Which of 12 yttrium-doped crystals that contain hafnium has a substitution energy of 0.4 eV, within 0.1 eV? To answer this, the substitution energy is computed with PET-OMat-S, using UPET 0.3.1, for one candidate at a time. The following table summarizes the distance to the site's neighbours of the candidates, as obtained in earlier calculations.

| candidate | crystal structure | defect | mean distance to neighbours (Å) |
|---|---|---|---|
| Hf2Ti5NbSi8 | Pmm2 | Y-doped, cell of 32 atoms | 3.02 |
| HfN | rock salt | Y-doped, cell of 32 atoms | 2.34 |
| ZrHf | WC type | Y-doped, cell of 36 atoms | 3.23 |
| ZrHfO4 | Cmmm | Y-doped, cell of 24 atoms | 2.24 |
| HfW2 | cubic Laves | Y-doped, cell of 24 atoms | 3.23 |
| ZrHf3O8 | Amm2 | Y-doped, cell of 24 atoms | 2.26 |
| HfIr3 | Cu3Au type | Y-doped, cell of 32 atoms | 2.86 |
| HfSiO4 | I4_1/amd | Y-doped, cell of 36 atoms | 2.30 |
| HfSiC2 | R3m | Y-doped, +2.25% biaxial strain in the (0001) plane, cell of 28 atoms | 2.31 |
| Zr2HfTiO8 | I-4 | Y-doped, cell of 48 atoms | 2.23 |
| ScHf3 | P6_3/mmc | Y-doped, cell of 24 atoms | 3.22 |
| ZrHf2SnO8 | Pmmm | Y-doped, cell of 24 atoms | 2.23 |

In earlier results for yttrium-doped crystals that contain hafnium, those with a larger distance to the site's neighbours mostly had a lower substitution energy. The search relies on this trend when choosing candidates.

The first calculation is made for Y-doped HfIr3 and yields 1.6 eV. The result lies above the target, so the search turns to Y-doped ZrHf, whose distance to the site's neighbours of 3.23 Å is larger. Its calculated value is 0.4 eV. The target is reached with Y-doped ZrHf, at 0.4 eV. In total, two runs were needed.